Which of 15 crystals that contain carbon has a maximum zone-centre phonon frequency without LO shift of 582.0 cm⁻¹, within 10.0 cm⁻¹? To answer this, the maximum zone-centre phonon frequency without LO shift of one candidate after another is calculated with PET-OMAD-S in UPET 0.3.1. Previous calculations supply the mean nearest-neighbour distance of all candidates, as shown in the table below.

```
candidate	structure	mean nearest-neighbour distance (Å)
VWC	Pmn2_1	2.035
Y3SnC	Pm-3m	2.616
HfSi6C7	R3m	1.906
Mo2C	CdI2 type	2.100
PbC3	P-4m2	1.862
Ru2TeC	Pmn2_1	2.142
NaTi2PC	P4mm	2.238
ZrSi2Ge2C	P3m1	2.206
Zr2Si4Ge3C3	P3m1	2.127
VWC2	P-6m2	2.037
Zr2HfCN2	I4/mmm	2.275
ZrTi2C3	I4/mmm	2.130
Hf5NbAl2C4	P3m1	2.344
Zr2HfCN2	P3m1	2.269
HfTa2Si3C6	P3m1	1.960
```

The search is guided by a trend seen in earlier results for crystals that contain carbon, where a larger mean nearest-neighbour distance mostly comes with a lower maximum zone-centre phonon frequency without LO shift.

The first calculation, for Ru2TeC, yields a maximum zone-centre phonon frequency without LO shift of 649.5 cm⁻¹. As the result exceeds the target, we turn to a crystal with a larger mean nearest-neighbour distance, namely NaTi2PC (2.238 Å), which yields 583.3 cm⁻¹. The result falls within the tolerance, so this crystal is the one sought, found after two runs.